## Finding a Young's modulus match among crystals of four elements

Which of 13 crystals of four elements has a Young's modulus of 249.80 GPa, within 8.00 GPa? Candidates are calculated one by one with PBEsol in VASP 6.6.1.

Formation energy of the candidates, from earlier calculations:

| candidate | structure | formation energy (eV/atom) |
|---|---|---|
| HgSnTeSe | Pmm2 | -0.199 |
| Mg2Ga3InO8 | R-3m | -2.157 |
| InCd2AuSe4 | I-42m | -0.402 |
| Na2YTe2F | Cmmm | -1.651 |
| GaInAsP | Pmm2 | -0.252 |
| Mg6TeSO12 | R-3 | -2.170 |
| Al2In3As3P2 | Cm | -0.303 |
| Ga2In3As2P3 | Imm2 | -0.237 |
| ZrTiCd2O6 | R3 | -2.387 |
| AlBAsN | Pmm2 | -0.298 |
| Li2CdSiS4 | I-42m | -0.986 |
| ZrNbNO3 | P2_1 | -2.691 |
| In7Sb2As4P | R3m | -0.131 |

For crystals of four elements, a higher formation energy has mostly gone with a lower Young's modulus in earlier results. That trend steers the selection.

Run 1, HgSnTeSe: 43.47 GPa. The result is below target, so ZrNbNO3, with a lower formation energy of -2.691 eV/atom, is next. It gives 269.27 GPa. Linear estimate: formation energy near -2.476 eV/atom. ZrTiCd2O6, at -2.387 eV/atom, is nearest among those left and gives 111.60 GPa. After three runs, the search stops here. The trend in the results and the search rule place the wanted formation energy between -2.691 eV/atom and -2.387 eV/atom, and no untried crystal has a value there. The nearest was ZrNbNO3's, at 269.27 GPa.